This work finds, by SevenNet-l3i5 calculations with SevenNet, the strain along [010] under uniaxial stress for which the volume per atom of ZrTiO4 (Pmmm) equals 12.291 Å³ to within 0.020 Å³. The accessible settings are limited to -2.4, -1.2, 0, +1.2 and +2.4 %.

Initially, at 0 %, the value is 12.093 Å³. Because stretching a crystal usually gives it more volume, a result that is too low points to +1.2 % as the next setting. This run gives 12.196 Å³. Next comes +2.4 %, the setting closest to the linear estimate of about +2.3 %. It gives 12.303 Å³. This value is within the tolerance, and the search stops here after three runs.